Among 11 sheets that contain hydrogen, one with an ionisation energy of 5.62 eV, within 0.08 eV, is sought. Candidates are calculated one at a time with r2SCAN+D3(BJ) in VASP 6.6.1.

Values of band gap for the candidates, taken from earlier calculations:

```json
[
  {"candidate": "CdH2O2", "form": "single layer", "band gap (eV)": 2.88},
  {"candidate": "SiH", "form": "4 layers", "band gap (eV)": 2.31},
  {"candidate": "MgAl2H8", "form": "3 layers", "band gap (eV)": 5.28},
  {"candidate": "LiHO", "form": "2 layers", "band gap (eV)": 4.65},
  {"candidate": "Mg2H2O3", "form": "single layer", "band gap (eV)": 3.39},
  {"candidate": "CaH2O2", "form": "2 layers", "band gap (eV)": 4.47},
  {"candidate": "MgH2O2", "form": "3 layers", "band gap (eV)": 4.09},
  {"candidate": "ZnCdH4O4", "form": "2 layers", "band gap (eV)": 2.74},
  {"candidate": "SnH4N2F2", "form": "2 layers", "band gap (eV)": 4.09},
  {"candidate": "MgCdH4O4", "form": "single layer", "band gap (eV)": 3.21},
  {"candidate": "AlHO2", "form": "single layer", "band gap (eV)": 5.00}
]
```

The choice is guided by earlier results for sheets that contain hydrogen: where the band gap is larger, the ionisation energy is mostly higher as well.

1. CdH2O2 comes first and gives 4.65 eV.
2. The result is too low, so MgH2O2 follows, with a larger band gap of 4.09 eV. It yields 4.65 eV.
3. Too low. Next is AlHO2, whose band gap is larger at 5.00 eV, giving 5.86 eV.
4. A straight line through the last two results puts the target at a band gap of about 4.82 eV. Of those left, LiHO comes nearest (4.65 eV) and gives 5.27 eV.

Search ended without a match after four runs. From the results and the search rule, the wanted crystal should have a band gap between 4.65 eV and 5.00 eV, but no untried candidate falls in that range. Closest result: AlHO2, at 5.86 eV.